Tuning the lattice parameter c of CsPbBr2Cl (P4/mmm) by pressure

The aim is to find the pressure at which the lattice parameter c of CsPbBr2Cl (P4/mmm) reaches 5.549 Å, within 0.006 Å. This is determined from WC calculations in SIESTA 5.4.2. No runs can be made at settings other than 0, 0.5, 1, 1.5 and 2 GPa.

At 0 GPa, the first calculation gives 5.619 Å. The value so far is too high. Since pressure usually shortens the lattice parameters, the next setting is 1 GPa, which gives 5.549 Å. This run is within the tolerance. No further settings are tried.